## Crystals that contain titanium with a specified minimum direct gap

Which of the 16 crystals that contain titanium has a minimum direct gap of 4.09 eV, to within 0.10 eV? Calculations with r2SCAN+D3(BJ) in the unnamed code answer this, taking one candidate at a time. The table lists the volume per atom of each candidate as obtained in earlier calculations.

<table>
<tr><th>candidate</th><th>volume per atom (Å³)</th></tr>
<tr><td>Zr2TiSnN4Cl4 (Fmm2)</td><td>18.890</td></tr>
<tr><td>TiCd2SiO6 (Fm-3m)</td><td>10.053</td></tr>
<tr><td>Hf4TiSe8S2 (P3m1)</td><td>23.981</td></tr>
<tr><td>ZrHf2TiO8 (C222)</td><td>13.356</td></tr>
<tr><td>TiO2 (I4_1/amd)</td><td>11.308</td></tr>
<tr><td>TiWO5 (I4mm)</td><td>17.204</td></tr>
<tr><td>NaSr2LaTi4O12 (P-42m)</td><td>11.631</td></tr>
<tr><td>TiS3 (P2_1/m)</td><td>18.415</td></tr>
<tr><td>TiO2 (R3m)</td><td>11.263</td></tr>
<tr><td>Ba2HfTiO6 (P4/mmm)</td><td>13.532</td></tr>
<tr><td>ZrTiO4 (I-4m2)</td><td>12.775</td></tr>
<tr><td>TiSn2Se2S4 (C2/m)</td><td>22.980</td></tr>
<tr><td>Zr3TiO8 (Pm-3m)</td><td>10.474</td></tr>
<tr><td>Mg2TiSiO6 (R3)</td><td>9.358</td></tr>
<tr><td>Ca2TiSiO6 (Fm-3m)</td><td>10.086</td></tr>
<tr><td>MgTiO3 (R-3)</td><td>10.120</td></tr>
</table>

Among crystals that contain titanium, a larger volume per atom has in earlier results mostly gone with a smaller minimum direct gap. The choice of candidates follows this rule.

TiCd2SiO6 is calculated first. Its minimum direct gap is 1.31 eV. Too low. Next: Mg2TiSiO6, with a smaller volume per atom (9.358 Å³). Result: 4.00 eV. This crystal is the one sought, and the search ends after two runs.